## Searching crystals that contain nickel for a target mean nearest-neighbour distance

The question is which of 10 crystals that contain nickel has a mean nearest-neighbour distance of 2.44 Å, within 0.01 Å. The mean nearest-neighbour distance is calculated with SCAN in VASP, one candidate at a time. The table below gives the known mean atomic mass of every candidate.

```
candidate,mean atomic mass (u)
Mn2Ni9Pt (P4/mmm),69.43
Ni2Cu3PtIr3 (P31m),119.97
Ni3Si (Cu3Au type),51.04
Ti3NiSi8 (Pm-3m),35.58
Al3NiIrRu (P3m1),72.15
AlGaNi2 (Heusler),53.52
RbNi2As2 (I4/mmm),70.54
Ni2SbAs (P-6m2),78.52
Nb2NiSi2 (Immm),60.14
Ni2AgSn (Heusler),85.99
```

Candidates are chosen with one trend in mind. In earlier results for crystals that contain nickel, those with a higher mean atomic mass mostly show a larger mean nearest-neighbour distance.

The first candidate is Ni2AgSn. Its mean nearest-neighbour distance comes out as 2.64 Å.

The result is above the target. The next candidate should have a lower mean atomic mass. That is Ti3NiSi8, at 35.58 u, which gives 2.33 Å.

The linear estimate for the mean atomic mass is about 53.47 u. Of the remaining crystals, AlGaNi2 is closest, at 53.52 u. The value is 2.47 Å.

By a straight line through the last two results, the target lies near a mean atomic mass of 49.68 u. The next candidate is Ni3Si, with 51.04 u. It gives 2.44 Å.

This crystal is the one that was searched for.